Runs with PBE in VASP 6.6.1 are used to find the strain along [0001] under uniaxial stress that brings the band gap of SiO2 (P3_221) to 5.570 eV, within 0.005 eV. Calculations are available only at 0, +1, +2 and +3 %.

Starting at 0 %, the value is 5.671 eV. At the first setting, which lies at one end of those available, the value is too high. It follows that the next candidate is +2 %. This run gives 5.614 eV. Through the last two results, a straight line meets the target at about +3.5 %, so the next run is at +3 %. It gives 5.570 eV. This is within the tolerance, so the search ends after three runs.